## Finding the share of Al replaced by Ga at which AlAgS2 (P3m1) reaches a given shear modulus

Using HSE06 in VASP 6.6.1, we search for the share of Al replaced by Ga at which the shear modulus of AlAgS2 (P3m1) lies within 0.80 GPa of 34.05 GPa. Only the settings 0, 33.3, 66.7 and 100 % are open to calculation, so the search proceeds over this list alone.

We begin at 33.3 % and obtain 31.05 GPa. Because the value is too low and one point fixes no direction, we take a second point at 100 %, where we find 18.84 GPa. That step made things worse, so the next setting, 0 %, lies on the other side. It gives 34.55 GPa. This is within the tolerance of the target, so the search ends here.